Among 10 crystals of space group R32, we searched for one with a minimum optical phonon frequency of 64 cm⁻¹, within 6 cm⁻¹, calculating one candidate at a time with UPET at the PET-OMat-S level. The bulk modulus of each candidate is known from earlier calculations and is listed in the following table.

| candidate | bulk modulus (GPa) |
|---|---|
| VFeO3 | 181.40 |
| TaW2N3 | 345.40 |
| Ba3SrSi8 | 51.32 |
| Al5Mo | 136.47 |
| AlFeO3 | 209.23 |
| Mn3Fe8Co | 175.24 |
| Au5Sb | 115.17 |
| LiTiC2O6 | 65.95 |
| Zr3Hf2Al | 92.11 |
| Hf3Ga2W3 | 151.45 |

The choice among the candidates is guided by earlier results for crystals of space group R32, in which a higher bulk modulus mostly came with a higher minimum optical phonon frequency. Calculated first, Zr3Hf2Al has a minimum optical phonon frequency of 71 cm⁻¹. With the result above the target, we turned to LiTiC2O6, whose bulk modulus of 65.95 GPa is lower, and found 88 cm⁻¹. The value for LiTiC2O6 departs further from the target, against the expected trend, so the bulk modulus is evidently not the only factor. Being too high, this led us to a candidate with a lower bulk modulus, namely Ba3SrSi8 (51.32 GPa), for which the calculation gives 60 cm⁻¹. This matches the target of 64 cm⁻¹ within the tolerance, so this crystal is the one in question.